The goal is a crystal with a surface energy of 1.738 J/m², within 0.100 J/m², from a pool of 11 films with (0001) faces. Calculations with LDA, run in CP2K, check the candidates one by one.

The following table lists the mean nearest-neighbour distance of the candidates, known from earlier calculations.

```json
[
  {"candidate": "In(0001)", "crystal structure": "P6_3/mmc", "film": "19.0 Å", "mean nearest-neighbour distance (Å)": 3.23},
  {"candidate": "AlCoO3(0001)", "crystal structure": "R-3", "film": "8.6 Å", "mean nearest-neighbour distance (Å)": 1.80},
  {"candidate": "Te(0001)", "crystal structure": "P3_121", "film": "4.0 Å", "mean nearest-neighbour distance (Å)": 2.60},
  {"candidate": "Al2S3(0001)", "crystal structure": "R-3c", "film": "8.2 Å", "mean nearest-neighbour distance (Å)": 2.34},
  {"candidate": "Sc(0001)", "crystal structure": "hcp", "film": "20.3 Å", "mean nearest-neighbour distance (Å)": 3.09},
  {"candidate": "Sb(0001)", "crystal structure": "R-3m", "film": "14.7 Å", "mean nearest-neighbour distance (Å)": 2.90},
  {"candidate": "Y2O3(0001)", "crystal structure": "R-3c", "film": "10.0 Å", "mean nearest-neighbour distance (Å)": 2.14},
  {"candidate": "VSi2(0001)", "crystal structure": "P6_222", "film": "6.3 Å", "mean nearest-neighbour distance (Å)": 2.46},
  {"candidate": "Si3N4(0001)", "crystal structure": "P6_3/m", "film": "4.4 Å", "mean nearest-neighbour distance (Å)": 1.65},
  {"candidate": "Ni3Sn(0001)", "crystal structure": "P6_3/mmc", "film": "8.4 Å", "mean nearest-neighbour distance (Å)": 2.47},
  {"candidate": "B6P(0001)", "crystal structure": "R-3m", "film": "7.9 Å", "mean nearest-neighbour distance (Å)": 1.71}
]
```

A pattern from earlier results for films with (0001) faces helps here: those whose mean nearest-neighbour distance is larger mostly have a surface energy that is lower.

The first candidate is AlCoO3(0001), with a surface energy of 1.854 J/m².

That is too high, so the next candidate should have a larger mean nearest-neighbour distance: Y2O3(0001), at 2.14 Å. It gives 1.779 J/m².

This is the crystal the search was looking for, found after two runs.